## Selecting a crystal by band gap from a set of crystals of space group R3m

The task is to pick from 10 crystals of space group R3m the one whose band gap comes within 0.05 eV of 0.48 eV. Calculations with PBE+D3(BJ) in CP2K are run for one candidate at a time. We start from structures that had already been relaxed with PBEsol. Before any calculation, the mean atomic mass of all candidates is known. It is listed below.

```
candidate    mean atomic mass (u)
ZnSiCS                         34
GaAlAs2                        62
In7AsP6                        76
GaInP2                         62
Al2AsP                         40
MgZnO2                         30
Al2Ga2SbAs3                    67
Al2SbAs                        63
Zn2SeS                         60
Al4InP5                        38
```

For crystals of space group R3m, earlier results indicate that mean atomic mass and band gap mostly run against each other. A higher mean atomic mass tends to mean a smaller value of band gap, and we let this steer the search. We start with Zn2SeS, for which the calculation gives 1.52 eV. We are above the target and therefore move to a higher mean atomic mass. For In7AsP6, at 76 u, we find 0.33 eV. That falls short, so we pick a candidate with a lower mean atomic mass, namely Al2Ga2SbAs3 (67 u), which yields 0.00 eV. With Al2Ga2SbAs3 the value moved the wrong way, which shows that the mean atomic mass is not the only thing that matters. We carry on. Since the result is too low, we choose GaAlAs2, whose mean atomic mass of 62 u is lower. The calculation gives 0.95 eV. From a linear estimate through the last two results, the target should lie at a mean atomic mass near 64 u. Of the candidates still open, Al2SbAs at 63 u is nearest. It gives 0.45 eV. The result meets the condition, so this is the crystal sought, found after five runs.